Finding the pressure that gives ZrHfO4 (P-4m2) the wanted change in volume per atom

The question is at which pressure the change in volume per atom of ZrHfO4 (P-4m2) reaches -4.458 %, within 0.300 %. I answered it with CHGNet 0.3.0 calculations in the chgnet package. At the moment the only settings I can compute are 4, 8, 12 and 16 GPa.

Starting at 12 GPa, I got -6.026 %.

This is too low. I needed a second point to see the direction. At 4 GPa I get -2.574 %.

A linear estimate through the last two runs points to about 8.4 GPa. 8 GPa is the nearest setting available, and it gives -4.400 %.

This one is within the tolerance. The search is finished.